The goal is a mean nearest-neighbour distance of 2.484 Å for MnSnCl6 (R3), within 0.001 Å. We vary the biaxial strain in the (0001) plane and calculate with rev-vdW-DF2 in VASP. Calculations are available only at 0, +1, +2 and +3 %.

At +3 %, the result is 2.493 Å.

Because stretching a crystal usually moves its atoms apart, a result that is too high points to +1 %. That setting gives 2.484 Å.

This value is close enough to 2.484 Å. The search is complete after two runs.